Which of 11 crystals of 5 elements has a Debye temperature of 514.2 K, within 7.0 K? To find out, the Debye temperature was calculated for one candidate after another with rigid-ion Morse in LAMMPS.

Below is a table of the candidates with their mean atomic mass, which is already known.

| candidate | structure | mean atomic mass (u) |
|---|---|---|
| Li2Al2Si3GeO12 | P1 | 20.84 |
| MgSc3ZnAlO8 | R3m | 27.11 |
| Li2Al2SiGe3O12 | P1 | 25.29 |
| Mg2Zn2SiSnO8 | C2/m | 32.44 |
| Ba2SrZr2SnO9 | Cmmm | 53.83 |
| Ba2SrCaSn4O12 | I4/mmm | 53.46 |
| BaSrZrSnO6 | Pmmm | 53.09 |
| BaSr2TiSn2O9 | P-3m1 | 49.46 |
| Mg2Zn2SiSnO8 | Imm2 | 32.44 |
| Ba4ZrTiSn2O12 | I4/mmm | 55.89 |
| ZrTiSiSnO8 | P-1 | 34.49 |

Earlier results for crystals of 5 elements show that those with a higher mean atomic mass mostly have a lower Debye temperature, and this was used to guide the choice of candidates.

The first candidate is BaSrZrSnO6, and its Debye temperature comes out as 534.9 K. Since the result is too high, I moved to Ba4ZrTiSn2O12, whose mean atomic mass is higher at 55.89 u, and this gives 510.4 K. The result is within the tolerance of the target, which means this is the crystal being looked for. The search took two runs.